The task is to find, among 14 crystals of space group P1, a crystal whose band gap is 3.284 eV to within 0.200 eV. Candidates are computed one by one with LDA in Quantum ESPRESSO 7.5.

For reference, the table below lists the formation energy of every candidate, taken from earlier calculations.

| candidate | formation energy (eV/atom) |
|---|---|
| ScAl6Ga3In2P12 | -0.4834 |
| ScAlGa2In2N6 | -0.9177 |
| Sc2Al6Ga3InP12 | -0.5294 |
| Zn4Si3GeN8 | -0.9677 |
| ZrSi2GeN4O2 | -1.6982 |
| Li4Si3GeO10 | -2.7500 |
| Li4SiGe3O10 | -2.3353 |
| Sc2CdS4 | -1.3863 |
| Zn4SiGe3N8 | -0.6556 |
| ZrHf3Te2S2O4 | -2.5138 |
| Te5Se | -0.0011 |
| Y2Sc6AlInN10 | -1.9155 |
| Cs8Mg4SbAs3I4 | -0.9482 |
| K2Li8TaNbO10 | -2.5676 |

The choice is guided by what earlier results show for crystals of space group P1, namely that a higher formation energy mostly comes with a smaller band gap.

The search begins with Sc2Al6Ga3InP12, which gives 1.481 eV.

That is too low, so next we take a crystal with a lower formation energy: ZrSi2GeN4O2, whose formation energy is -1.6982 eV/atom. It gives 3.327 eV.

Since the result lies within the tolerance, this is the crystal sought and no further candidates need checking.